**A target Sommerfeld coefficient among crystals of three elements**

The target is a Sommerfeld coefficient of 1.819 mJ/(K²·mol of atoms), with a tolerance of 0.080 mJ/(K²·mol of atoms). We compute candidates from 15 crystals of three elements one after the other, using PBEsol+DMFT in w2dynamics. We first relax all structures with r2SCAN and then run the calculations on them. The DMFT results are for the paramagnetic state at 600 K.

The table below lists the quasiparticle mass enhancement of each candidate from earlier calculations.

```
candidate,structure,mass enhancement
Al4FeOs,Pmc2_1,1.447
TiNiSi4,R-3m,1.127
In7Au4Pd,P-43m,1.005
RhIrMo6,Pm-3,1.137
Nb3VN5,Cm,1.549
V2AlC,R-3m,1.250
TiTa2N3,Amm2,1.113
ZrTi3N4,Pmmm,1.177
HfVNi4,Pmmn,1.316
Ta3NbO5,Cm,1.028
Ta4NbC4,I4/m,1.037
Y3TiN4,Cmmm,1.109
ScNbC2,R-3m,1.014
BaPdSe3,P6_3/mmc,1.011
VW3N5,Cm,1.317
```

Among crystals of three elements, a larger quasiparticle mass enhancement mostly goes with a larger Sommerfeld coefficient, according to earlier results. We use this to pick the next candidate.

We start with Y3TiN4. The calculation gives 0.490 mJ/(K²·mol of atoms). The result lies below the target. We move to a larger quasiparticle mass enhancement and choose VW3N5 (1.317), which yields 1.570 mJ/(K²·mol of atoms). This is too low, so we take a crystal with a larger quasiparticle mass enhancement next: Al4FeOs, whose quasiparticle mass enhancement is 1.447. It gives 2.237 mJ/(K²·mol of atoms). We end the search after three runs with no crystal found. Applied to the values obtained, the rule that guides the search requires a quasiparticle mass enhancement between 1.317 and 1.447. All untried candidates lie outside this window. The closest value is VW3N5's, 1.570 mJ/(K²·mol of atoms).